Tuning the biaxial strain in its plane to reach a chosen band gap in HfSeS (single layer)

Here is the question. At which biaxial strain in its plane does the band gap of HfSeS (single layer) reach 0.856 eV, within 0.010 eV? We answer it with LDA calculations in FLEUR MaX-R8.1. The atoms were not relaxed in these runs. That step had been done before, with r2SCAN. The catch is that runs exist for 0, +0.8, +1.6 and +2.4 % and for nothing in between.

First try: 0 %. That gives 0.585 eV. At the extreme setting used first, the computed value is too low. The remaining settings lie on a single side, and +0.8 % is taken next. It gives 0.683 eV. From a straight line through the last two runs, the target sits at roughly +2.21 %. Running at +2.4 %, the closest option, gives 0.861 eV. This is close enough to 0.856 eV. We are done, after three runs.